### Finding the biaxial strain in the (0001) plane at which TiVO3 (R-3) reaches a target strain normal to the plane

For TiVO3 (R-3), I determine with SevenNet-0 calculations in SevenNet the biaxial strain in the (0001) plane at which the strain normal to the plane comes to 1.667 % within 0.200 %. Only the settings -2, -1, +1 and +2 % could be computed, so the answer has to be chosen from among them.

I begin at +1 %, where I find -1.202 %.

At this point my result was too low. It is known that a crystal that is stretched in a plane usually gets thinner across it, so the next setting I chose was -2 %, and it yielded 2.412 %.

From a linear estimate based on the last two runs, I expect the target near -1.4 %. I run the closest available setting, -1 %, and obtain 1.239 %.

No setting met the target. The target of 1.667 % lies between the results for -2 % and -1 %, which are neighbouring settings, but neither result is within the tolerance. The closest is -1 %, with 1.239 %. A linear interpolation between the two suggests the target would be reached at about -1.4 %.

The following table collects these runs in the order I made them.

| strain (%) | normal strain (%) |
|---|---|
| 1 | -1.202 |
| -2 | 2.412 |
| -1 | 1.239 |